Searching films with (100) faces that contain oxygen for a wanted ionisation energy

This entry searches 13 films with (100) faces that contain oxygen for one with an ionisation energy of 5.3 eV, allowing 0.2 eV. I calculate candidates in turn with HSE06, using VASP 6.6.1. Structural relaxation was done beforehand with PBEsol. For each candidate, the table below lists the band gap from earlier calculations.

```
candidate          crystal structure                    film  band gap (eV)
ZrTiO4(100)                   Pmn2_1                   3.9 Å           5.90
YVO4(100)                   I4_1/amd                  10.7 Å           4.30
HfO2(100)                          –   7 Å, O at the surface           5.25
AgIO4(100)                     I-42m                   7.8 Å           1.49
La2Zn2BiSbO2(100)                  –  8 Å, Bi at the surface           0.87
GeO2(100)                     rutile                  11.1 Å           3.86
Ta2FeO6(100)                P4_2/mnm                   7.2 Å           2.07
Ca4P2O(100)                   I4/mmm                  11.1 Å           0.67
MgGeO3(100)                     C2/m                  12.4 Å           4.75
KLaTiO4(100)                  P4/nmm                   5.7 Å           3.85
AlIn2Cu3O6(100)                    –  14 Å, O at the surface           1.27
ZrGeO4(100)                    I-4m2                   3.8 Å           4.97
Y2TeO2(100)                   I4/mmm                   3.9 Å           2.03
```

Earlier results for films with (100) faces that contain oxygen show that those with a larger band gap mostly have a higher ionisation energy. This guides the choice of the next candidate. First candidate: ZrTiO4(100), with an ionisation energy of 8.7 eV. That is too high, so the next candidate should have a smaller band gap: KLaTiO4(100), with 3.85 eV. It gives 5.2 eV. This is the crystal that was looked for, so the search ends here.